The aim of this part of the work was to locate the pressure for which the mean nearest-neighbour distance of ZrO2 (fluorite) equals 2.1884 Å within a tolerance of 0.0008 Å. The calculations were carried out with PBEsol in VASP 6.6.1. Since runs are possible only at 0, 2, 4 and 6 GPa, the answer is restricted to these values.

The first calculation, at 0 GPa, gives 2.1940 Å. It is known that pressure usually brings the atoms closer together. As the current result was too high, this pointed to 4 GPa as the next setting, and the run there gave 2.1829 Å. Drawing a straight line through the last two points suggests that the target is reached at roughly 2.0 GPa. At the nearest available setting, 2 GPa, the calculation yields 2.1884 Å. This is close enough to the target of 2.1884 Å to fall within the tolerance, which ended the search.